At what share of Ta replaced by Hf does the volume per atom of Ta3Si2Ge4 (C222) come to 15.31 Å³ (within 0.07 Å³)? To find out, we ran PBEsol calculations in GPAW. Runs can only be done at the following settings: 0, 33.3, 66.7 and 100 %.

Our first run is at 100 %, with a result of 16.82 Å³.

With the first run at one end of the range and its value too high, the remaining choices all lie on one side. Running 33.3 % gives 15.77 Å³.

From a straight line through the last two points, the target should be at roughly 4 %. At 0 %, the nearest setting, we get 15.35 Å³.

This is close enough to the target of 15.31 Å³, which ends the search after three runs.

For reference, this is the full list of runs, oldest first:

\begin{tabular}{lr}
\hline
share replaced (\%) & volume per atom (Å³) \\
\hline
100 & 16.82 \\
33.3 & 15.77 \\
0 & 15.35 \\
\hline
\end{tabular}